The task is to find, among 14 crystals that contain selenium, a crystal with a Young's modulus of 51.1 GPa, within 2.0 GPa. The Young's modulus is computed for one candidate after another, using PET-OMat-S in UPET 0.3.1. Before starting, we collect the volume per atom of each candidate. These results come from earlier calculations and appear in the table below.

```
candidate     structure  volume per atom (Å³)
Sn3Se2S            C2/m                26.829
Mg3Zn3Se5S           Cm                24.640
Cs3K3ZnSe4       P6_3mc                37.756
MgHg3Te2Se2        P3m1                33.079
Ge6Te5Se             Cm                27.672
Ge3SnSe4           Cmmm                23.975
In2CuAgSe2S2         C2                25.162
PtGe2Te2Se         Imm2                26.117
Ag2HgGeTe3Se       Aem2                31.800
CuPSe              Pnma                19.790
CdHgTeSe           Pmm2                33.457
Mg3Te2Se           C222                28.122
Mg2Zn2TeSe3        Fmm2                26.849
Cu3AsSe4          P-43m                22.111
```

Earlier results give us a guide for crystals that contain selenium. In them, the volume per atom and the Young's modulus mostly move in opposite directions. So a larger volume per atom points to a lower Young's modulus.

Step 1: calculate CuPSe. The result is 72.8 GPa. The last result lies above the target. We pick Mg2Zn2TeSe3, since its volume per atom of 26.849 Å³ is larger. Its result is 52.0 GPa. The result agrees with the target 51.1 GPa within the tolerance. The search ends with this crystal after two runs.